Target: a mean nearest-neighbour distance of 2.16 Å, within 0.01 Å, among 9 crystals of space group P-3m1. Calculations run one candidate at a time, with HSE06 in the unnamed plane-wave code. Known mean atomic mass of each candidate:

| candidate | mean atomic mass (u) |
|---|---|
| Ti3AsO2 | 41.75 |
| Al3Ni2Rh | 50.21 |
| Ti3PO2 | 34.43 |
| Y2O3 | 45.16 |
| Ti3SbO2 | 49.56 |
| Gd2O3 | 72.50 |
| BaCaLi2Bi2 | 101.54 |
| Ti3NO2 | 31.60 |
| TiNbAlC | 44.94 |

In crystals of space group P-3m1, mean atomic mass is a useful guide, since earlier results mostly pair a higher mean atomic mass with a larger mean nearest-neighbour distance.

1. First candidate: BaCaLi2Bi2, with a mean nearest-neighbour distance of 3.06 Å.
2. That is too high, so the next candidate should have a lower mean atomic mass: Ti3PO2, with 34.43 u, which gives 2.20 Å.
3. The value lies above the target. A lower mean atomic mass is called for, and Ti3NO2, at 31.60 u, gives 2.10 Å.

Target 2.16 Å not reached. The rule behind the search and the results to date point to a mean atomic mass between 31.60 u and 34.43 u. No untried candidate lies there. The closest result came from Ti3PO2, with 2.20 Å.